The question for this part of the work was which of 15 crystals of space group P3m1 reaches a Young's modulus of 361.1 GPa, within 10.0 GPa. We answered it with PET-OMAD-S calculations in UPET 0.3.1, one candidate after another. Earlier calculations have already given the formation energy for every candidate, and these values are collected in the following table.

\begin{tabular}{lr}
\hline
candidate & formation energy (eV/atom) \\
\hline
MgZn2CdTe4 & -0.482 \\
ZrHf2CN2 & -1.686 \\
Al3BAs2P2 & -0.273 \\
MgZn2SeS2 & -0.920 \\
CaMg2BiAs & -0.727 \\
In8Sb4AsP3 & -0.090 \\
InBSb2 & 0.415 \\
AlIn2BiP2 & -0.120 \\
Zr3Hf2TiN6 & -1.949 \\
MgCdHgS3 & -0.743 \\
AlIn2Sb3 & -0.077 \\
AlWN2 & -0.769 \\
Zn3HgTe4 & -0.319 \\
ZrHfTiN3 & -1.936 \\
Ti3AlN4 & -1.479 \\
\hline
\end{tabular}

Among crystals of space group P3m1, a higher formation energy has generally gone together with a lower Young's modulus in earlier results, so the search was steered accordingly.

1. A first calculation, for Ti3AlN4, yielded a Young's modulus of 208.1 GPa.
2. That was lower than wanted, so the search continued with Zr3Hf2TiN6, which has a lower formation energy at -1.949 eV/atom. Its result was 356.4 GPa.

With this result the sought crystal had been found, and no further candidates were examined.